# Finding the share of Zr replaced by Nb that gives ZrC (rock salt) its desired mean nearest-neighbour distance

The aim here is to find the share of Zr replaced by Nb at which ZrC (rock salt) attains a mean nearest-neighbour distance of 2.25 Å, to within 0.01 Å. The answer comes from calculations with PBEsol, run in VASP. Calculations are available only at the following settings: 0, 25, 50, 75 and 100 %.

A first calculation at 50 % yields 2.27 Å. This is too high, and a single run does not show which way to go, so a second run is made at 0 %. It gives 2.34 Å. A straight line through the last two runs reaches the target at about 64 %. The nearest available setting is 75 %, which gives 2.25 Å. That is close enough to the target of 2.25 Å, so the search stops after three runs.